The aim is to find which of 9 gallium-doped crystals has a substitution energy of 0.685 eV, within 0.100 eV. The substitution energy is calculated with PET-OMat-S in UPET, one candidate at a time. Earlier calculations provide the distance to the site's neighbours for every candidate. These values are collected in the following table.

| candidate | crystal structure | defect | mean distance to neighbours (Å) |
|---|---|---|---|
| Si3Ge | Pmma | Ga-doped, cell of 32 atoms | 2.4075 |
| ZnCdSnO4 | Pmma | Ga-doped, cell of 28 atoms | 2.0881 |
| Mg4TeO7 | F-43m | Ga-doped, cell of 24 atoms | 1.8676 |
| CdPt3 | Cu3Au type | Ga-doped, cell of 32 atoms | 2.7994 |
| SiGe3 | P6_3mc | Ga-doped, cell of 32 atoms | 2.4466 |
| SiGe3O8 | C2/m | Ga-doped, cell of 48 atoms | 1.9670 |
| Si3GeO8 | Cmmm | Ga-doped, cell of 24 atoms | 1.9447 |
| Zr2Ti2Si3Ge | Pm | Ga-doped, cell of 32 atoms | 2.7440 |
| Mg2HfSiAs4 | I-4 | Ga-doped, cell of 32 atoms | 2.4860 |

The search is guided by a trend seen in earlier results for gallium-doped crystals, where a larger distance to the site's neighbours mostly comes with a lower substitution energy. The first calculation, for Ga-doped SiGe3, yields a substitution energy of 0.200 eV. To raise the value toward the target, we move to a smaller distance to the site's neighbours with Ga-doped Si3Ge, whose distance to the site's neighbours is 2.4075 Å. Its result is 0.394 eV. The result lies below the target, so the next choice is Ga-doped ZnCdSnO4, with a smaller distance to the site's neighbours of 2.0881 Å. This gives 1.255 eV. In total the search used three runs. By the results obtained and the rule that steered the choice of candidates, the crystal being sought should have a distance to the site's neighbours somewhere between 2.0881 Å and 2.4075 Å. Since none of the remaining candidates lies in this range, the search ends without finding one. Among the results, Ga-doped Si3Ge came closest with 0.394 eV.